Adjusting strain along [0001] under uniaxial stress to reach a chosen volume per atom in SrCaO2 (R-3m)

Question: at which strain along [0001] under uniaxial stress does the volume per atom of SrCaO2 (R-3m) reach 15.882 Å³, within 0.020 Å³? Calculations with PBE in the unnamed plane-wave code are used to find out. The available settings are -2.4, -1.2, 0, +1.2 and +2.4 %, and no others can be run.

Run 1, at 0 %, yields 15.773 Å³. Stretching a crystal usually gives it more volume. With the value too low, that points to +1.2 % as the next setting. Result: 15.878 Å³. Target reached, and the search ends after two runs.